## Finding the strain along [11-20] under uniaxial stress that gives AlBAsN (P-6m2) a chosen mean nearest-neighbour distance

This section looks for the strain along [11-20] under uniaxial stress at which the mean nearest-neighbour distance of AlBAsN (P-6m2) comes to 1.8626 Å (to within 0.0009 Å). The calculations use PBE+D3(BJ) in VASP. The choice of settings is limited to -2, -1, 0, +1 and +2 %, and no further values can be calculated.

We begin at 0 %, which gives 1.8783 Å.

The value so far is too high. Since stretching a crystal usually moves its atoms apart, the next setting to try is -2 %, which gives 1.8628 Å.

Since this is close enough to 1.8626 Å, the search ends at this point.